**Determination of the thickness of a hydrogen-capped film with (10-10) faces that sets the electron affinity of SiC (wurtzite)**

Calculations with r2SCAN in the unnamed code determine which thickness of a hydrogen-capped film with (10-10) faces brings the electron affinity of SiC (wurtzite) to 2.295 eV, within 0.030 eV. Only the settings 5.4, 10.7, 16.1 and 21.4 Å are accessible to the calculations.

A first calculation at 10.7 Å gives 2.001 eV. Too low. A second run at 16.1 Å is needed to see which way the value moves. It gives 2.198 eV. The direction was right, the step too short. A run at 21.4 Å gives 2.284 eV. The value is within the tolerance. The search ends.